## Screening crystals that contain zirconium for a chosen band gap

Target: a band gap of 1.345 eV, with a tolerance of 0.100 eV, from a pool of 8 crystals that contain zirconium. We calculate candidates one by one with PBE in Quantum ESPRESSO 7.5.

Here is the formation energy of each candidate, as found in earlier calculations.

```
candidate	structure	formation energy (eV/atom)
SrCa2Zr3O9	P4/mmm	-3.1281
Zr2HfTiO8	Cmm2	-3.3094
ZrBrCl	P4/nmm	-0.8716
ZrHfSi2O8	P2	-2.8736
Zr4Co4BiSb3	P-43m	-0.6578
Zr2TiN3	Immm	-1.7070
BaSc2ZrO6	R32	-3.1737
ZrHfPb2O6	P4mm	-2.5142
```

We can use what is known for crystals that contain zirconium. In earlier results, those with a higher formation energy mostly had a smaller band gap, so that is how we pick.

The first calculation, for ZrBrCl, gives a band gap of 0.000 eV. Too low. We move to a lower formation energy and take Zr2TiN3, with -1.7070 eV/atom, which gives 0.000 eV. That is too low, so the next pick has a lower formation energy: ZrHfPb2O6, at -2.5142 eV/atom. It gives 2.253 eV. So here is where the search ends. Going by the results so far and the rule we searched with, the crystal we want should have a formation energy between -2.5142 eV/atom and -1.7070 eV/atom. None of the untried candidates falls in that window. The closest we got was ZrHfPb2O6, at 2.253 eV.